Among 8 crystals with the zinc-blende structure, the search looks for one with a shear modulus of 25.5 GPa, within 2.0 GPa. Each candidate is calculated separately with revPBE in SIESTA.

Earlier calculations give the mean nearest-neighbour distance of each candidate, listed below.

```
candidate  mean nearest-neighbour distance (Å)
TiN                                      2.001
ZnO                                      2.012
InAs                                     2.715
SiGe                                     2.458
ZnSe                                     2.532
GaAs                                     2.531
SiC                                      1.908
TaC                                      2.098
```

The choice of candidate follows a trend from earlier results for crystals with the zinc-blende structure: where the mean nearest-neighbour distance is larger, the shear modulus is mostly lower.

The search starts with ZnO, which gives 41.4 GPa.

With the value too high, TaC follows, with a larger mean nearest-neighbour distance of 2.098 Å. It yields 78.6 GPa.

The result for TaC moved away from the target, against the rule of thumb, so mean nearest-neighbour distance is not all that counts. The search continues. With the value too high, SiGe follows, with a larger mean nearest-neighbour distance of 2.458 Å. It yields 57.9 GPa.

Since the value is above the target, a crystal with a larger mean nearest-neighbour distance is chosen next. This is InAs, at 2.715 Å, and it gives 24.6 GPa.

This crystal meets the target of 25.5 GPa, found after four runs.